Which of 8 crystals of space group I4/mmm that contain phosphorus has a Debye temperature of 324 K, within 7 K? The Debye temperature is calculated for one candidate at a time, with PET-OMAD-S in UPET.

Each candidate's mean atomic mass is known in advance. It is given below.

```
candidate  mean atomic mass (u)
Ca4P2O                    34.04
BaZn2P2                   66.01
SrRu2P2                   70.34
CaPd2P2                   62.97
BaPd2P2                   82.42
YRu2P2                    70.60
BaIr2P2                  116.74
SrPd2P2                   72.48
```

The rule for crystals of space group I4/mmm that contain phosphorus is simple. A higher mean atomic mass mostly comes with a lower Debye temperature. So mean atomic mass guides the search. We begin with BaIr2P2 and get 291 K. This is too low, so we need a lower mean atomic mass. BaPd2P2 has 82.42 u. Its result is 307 K. The value is too low. A lower mean atomic mass should help, so we try SrPd2P2 (72.48 u). It gives 356 K. Result: no crystal found. The runs so far and the search rule place the mean atomic mass between 72.48 u and 82.42 u. No untried candidate lies in that range. The closest value came from BaPd2P2, with 307 K.